Which biaxial strain in the (0001) plane gives KBrO3 (R3m) an effective hole mass of 1.49 mₑ, within 0.05 mₑ? Calculations with PBE+D3 in GPAW settle this. We pick the answer from -3, -2, -1 and 0 %, because those are the only settings we can run.

We start at 0 % and get 2.35 mₑ. We begin at the edge of the range and get a value that is too high. This leaves one direction open, so we continue with -1 % and obtain 1.78 mₑ. The direction is right but the step falls short. A run at -2 % gives 1.48 mₑ. That is close enough to the target of 1.49 mₑ, and the search ends. Interpolating between the runs, exactly 1.49 mₑ lies at about -1.97 %.